Calculations with PBE in VASP 6.6.1 are used to find the shear strain between [11-20] and [0001] at which the band gap of Al3As2P (P3m1) comes to 1.376 eV, allowing a deviation of 0.009 eV. It should be understood that results can be obtained solely at 0, +1.5, +3 and +4.5 %.

A first calculation at 0 % yields 1.418 eV. The first run used a setting at one end of the available range, and its result was too high. Only settings on one side therefore remain, and the next run uses +1.5 %, which gives 1.371 eV. It agrees with the target of 1.376 eV within the tolerance, which concludes the search. Interpolated between the runs, the exact target of 1.376 eV lies at approximately +1.34 %.